## Finding the biaxial strain in its plane that sets the electron affinity of BiSb3S6 (single layer)

Goal: find the biaxial strain in its plane that gives BiSb3S6 (single layer) an electron affinity of 4.962 eV, to within 0.010 eV. Each run is a PBE+D3(BJ) calculation in CP2K. The search is limited to -0.8, 0, +0.8 and +1.6 %. Runs at other settings are not possible.

We start at +0.8 %. The result is 5.166 eV. This is too high. One run does not show which way to go, so we try +1.6 %. It gives 5.240 eV. A straight line through the last two runs reaches the target near -1.41 %. The closest available setting is -0.8 %, which gives 4.961 eV. This lies within the tolerance of the target. The search took three runs.